For VPtSiGe (Pm), the task is to find the biaxial strain in the (001) plane at which the in-plane stress comes to 5.1 GPa, give or take 0.6 GPa. The runs were done with PET-OMat-S in UPET. Keep in mind that we can only run the calculations at -3, -1.5, +1.5 and +3 %, so the answer has to be one of those settings.

At -3 %, the starting point, the result is -6.6 GPa. The current result is too low, and more stretching needs more tensile stress. Putting those two together, the next setting to try was +1.5 %. It gave 2.7 GPa. From the last two runs, a linear estimate gives about +2.7 %. Taking the nearest available setting, +3 %, the result is 4.8 GPa. This result is within the tolerance, which ends the search.